Finding the biaxial strain in the (001) plane that gives Si2GeN4 (P2_1/m) a set band gap

At which biaxial strain in the (001) plane would the band gap of Si2GeN4 (P2_1/m) come to 4.944 eV, within 0.010 eV? We answered this with mBJ runs in VASP. All structures had first been relaxed with PBE. The available runs covered -1.6, -0.8, 0, +0.8 and +1.6 % and no other settings.

A first run at 0 % gave 4.817 eV. Too low, with no direction known from one run: the next run was at +0.8 % and gave 4.709 eV. Following a straight line through the previous two runs to about -0.94 %, we ran at the nearest setting, -0.8 %, and obtained 4.905 eV. The change was in the right direction but too small, so we went on to -1.6 %, which gave 4.965 eV. The search ended without a match. -1.6 % and -0.8 % were adjacent settings whose results bracketed 4.944 eV, yet both fell outside the tolerance. -1.6 % came closest with 4.965 eV. Linear interpolation put the target at roughly -1.32 %.

For reference, the table gives every run in the order it was made.

```
strain (%),band gap (eV)
0,4.817
0.8,4.709
-0.8,4.905
-1.6,4.965
```